Among 10 crystals of space group R3, one is to be found whose band gap equals 2.254 eV within a tolerance of 0.200 eV. The candidates are calculated one after another, with r2SCAN in GPAW. Before the values were computed, the structures were relaxed with LDA.

The search is guided by the mean atomic mass, which is known for each candidate and given in the table below.

| candidate | mean atomic mass (u) |
|---|---|
| Al2GaInO6 | 33.5 |
| Co3NiSi4 | 43.5 |
| ScAlGaInO6 | 35.2 |
| Li2TaVO6 | 34.2 |
| NaLiNb2O6 | 31.2 |
| SiGe7 | 67.1 |
| GaIn2BiO6 | 60.4 |
| LuAlGa2S6 | 53.4 |
| LuGaIn2O6 | 57.0 |
| LuScTiGeO6 | 43.6 |

Among crystals of space group R3, a higher mean atomic mass has mostly been found to go with a smaller band gap. The choice of candidates is guided accordingly.

The first candidate is Al2GaInO6, and its band gap is found to be 4.029 eV.

The value lies above the target. A candidate with a higher mean atomic mass is therefore needed, and LuAlGa2S6, with 53.4 u, is calculated, giving 1.498 eV.

A straight line through the last two results puts the target at a mean atomic mass of about 47.5 u. Of the remaining candidates, LuScTiGeO6 comes nearest (43.6 u), and it gives 2.075 eV.

This crystal meets the target within the tolerance, and no further candidates are examined after three runs.